## Finding the share of In replaced by Al that gives GaIn3AsN3 (Amm2) the wanted lattice parameter a

For GaIn3AsN3 (Amm2), the task is to tune the share of In replaced by Al until the lattice parameter a is 3.7014 Å to within 0.0200 Å. The calculations were done with PET-OMat-S in UPET. Only 0, 16.7, 66.7, 83.3 and 100 % are available as settings for the runs, so intermediate values can't be checked directly.

The first setting tried is 16.7 %, which gives 3.6362 Å. The value is below the target, but a single run doesn't show the direction. A second run at 83.3 % gives 3.3275 Å. The linear estimate from the last two runs is about 3 %. I used the nearest available setting, 0 %, and got 3.6995 Å. That's within the tolerance, so the search is done.

All of the runs mentioned so far are collected here, oldest first:

```
share replaced (%)   a (Å)
16.7                3.6362
83.3                3.3275
0                   3.6995
```